This search looks for the pressure at which the lattice parameter c of Ga2BAs3 (P3m1) equals 9.565 Å, to within 0.002 Å. All runs are done with SevenNet-0 in SevenNet 0.13.0. Only 0, 0.5, 1 and 1.5 GPa are possible as settings for the runs.

The first run, at 1 GPa, gives 9.534 Å. So far the result is too low. It is known that pressure usually shortens the lattice parameters. This points to 0 GPa as the next setting, which gives 9.566 Å. The target is met at 0 GPa, where the value is 9.566 Å. The search needed two runs.